Among 9 crystals of space group P4/mbm, the search is for a crystal with a formation energy of -0.80 eV/atom, within 0.10 eV/atom, and the candidates are taken one by one and calculated with PBEsol using SIESTA 5.4.2.

Previous calculations supply the volume per atom of all candidates considered here, which are listed in the following table.

| candidate | volume per atom (Å³) |
|---|---|
| SrZrO3 | 13.813 |
| Lu2CdPd2 | 20.219 |
| RbAlF4 | 13.781 |
| WSe3 | 34.594 |
| La2CdRh2 | 22.581 |
| Zr2WSi2 | 16.752 |
| SrTiO3 | 11.841 |
| KAlF4 | 13.111 |
| Hf2In5 | 22.790 |

For crystals of space group P4/mbm, earlier results indicate that a larger volume per atom mostly comes with a higher formation energy. This relation is used to direct the search. The first crystal calculated is SrZrO3, which gives -3.51 eV/atom. Because the value is below the target, Hf2In5 is tried next, since its volume per atom of 22.790 Å³ is larger. It returns -0.19 eV/atom. From a straight line through the last two results, the target should correspond to a volume per atom of roughly 21.141 Å³, and the nearest remaining candidate, Lu2CdPd2 with 20.219 Å³, gives -0.79 eV/atom. This crystal thus meets the target of -0.80 eV/atom, which concludes the search.